The task was to find which of 11 films with (10-10) faces had an ionisation energy of 8.7 eV, within 0.1 eV. The ionisation energy was calculated with PBE0@PBE in GPAW for one candidate at a time. For the geometry, structures that had previously been relaxed with PBEsol were used.

The following table gives the band gap of the candidates, which had been calculated earlier.

| candidate | crystal structure | film | band gap (eV) |
|---|---|---|---|
| Cd4TeSe3(10-10) | – | 15 Å, Te at the surface | 2.0 |
| BeO(10-10) | wurtzite | 4.7 Å | 7.8 |
| KMgSb(10-10) | P6_3mc | 8.3 Å | 2.0 |
| ZnS(10-10) | wurtzite | 9.8 Å | 4.3 |
| Sr2MgH6(10-10) | P-3m1 | 18.7 Å | 3.1 |
| GaSb(10-10) | – | 8 Å, Sb at the surface | 1.7 |
| AlSb(10-10) | wurtzite | 15.0 Å | 2.2 |
| GaP(10-10) | wurtzite | 6.6 Å | 2.9 |
| NaSrAs(10-10) | P-62m | 20.2 Å | 1.7 |
| Mg6Te5Se(10-10) | P-3m1 | 10.7 Å | 1.5 |
| MgZnO2(10-10) | R-3m | 3.5 Å | 3.8 |

For films with (10-10) faces, earlier results had shown that a larger band gap mostly went with a higher ionisation energy. The next candidate was chosen with this in mind.

The first calculation was for Cd4TeSe3(10-10), and the result was 5.9 eV. To bring the value up, a candidate with a larger band gap was needed. The choice was ZnS(10-10), at 4.3 eV, and its result was 7.2 eV. This was too low, so a crystal with a larger band gap was chosen next: BeO(10-10), whose band gap was 7.8 eV. It gave 8.6 eV. The result was within the tolerance, so this crystal was the one looked for.